## Finding the share of Te replaced by S at which PbTe (rock salt) reaches a wanted density

At which share of Te replaced by S does the density of PbTe (rock salt) reach 7.59 g/cm³, within 0.03 g/cm³? We answer this with PW91 calculations in GPAW. Runs can be performed at 0, 25, 50, 75 and 100 %, but not at any intermediate setting.

The first calculation, at 75 %, yields 7.47 g/cm³. Too low so far. To see which way to move, we add a run at 100 %, giving 7.36 g/cm³.

A straight line through the last two runs reaches the target at about 48 %. The nearest available setting, 50 %, gives 7.60 g/cm³. This matches the target of 7.59 g/cm³ within the tolerance, so the search ends.